Finding the pressure that gives AgBiO2 (P4mm) its desired density

The aim here is to find the pressure at which AgBiO2 (P4mm) attains a density of 9.877 g/cm³, to within 0.040 g/cm³. The answer comes from calculations with PET-OMAD-S, run in UPET 0.3.1. Calculations are available only at the following settings: 0, 1.5, 3, 4.5 and 6 GPa.

At 6 GPa, the starting point, the calculation returns 10.455 g/cm³. It is well established that pressure raises the density. As the current result was too high, the setting 3 GPa was the sensible next choice, and it returned 10.094 g/cm³. A straight line through the previous two results meets the target at approximately 1.2 GPa. Running at the nearest available setting, 1.5 GPa, gives 9.874 g/cm³. That is close enough to the target of 9.877 g/cm³, so the search stops after three runs.

For reference, all of the runs discussed so far are collected in the following table, in the sequence in which they were made.

```
pressure (GPa)	density (g/cm³)
6	10.455
3	10.094
1.5	9.874
```